I look for a minimum direct gap of 1.55 eV, within 0.09 eV, among 10 crystals that contain chlorine. The calculations are done with rVV10 in Quantum ESPRESSO, one crystal at a time.

I start from the formation energy of the candidates, which is known from earlier calculations:

| candidate | formation energy (eV/atom) |
|---|---|
| Sn4NClF4 (Cm) | -1.5557 |
| CdCl2 (R-3m) | -1.2760 |
| CaZnCl4 (P2/m) | -1.9221 |
| C4S3Cl4 (P-1) | -0.0622 |
| MgZnCl4 (P2/m) | -1.6853 |
| ZnCdCl4 (P2/m) | -1.2657 |
| HgH4C3NCl2 (P-1) | -0.3071 |
| MgCl2 (CdI2 type) | -2.0975 |
| Ge4NClF4 (Cm) | -1.4008 |
| Pb4NClF4 (Cm) | -1.5005 |

Earlier results for crystals that contain chlorine show that those with a higher formation energy mostly have a smaller minimum direct gap. I use this to guide my choice. I start with HgH4C3NCl2, whose minimum direct gap comes out at 2.58 eV. The result is too high. The next candidate should have a higher formation energy, so I take C4S3Cl4, with -0.0622 eV/atom, and obtain 1.59 eV. This is near enough to 1.55 eV, and I take this crystal as the one sought.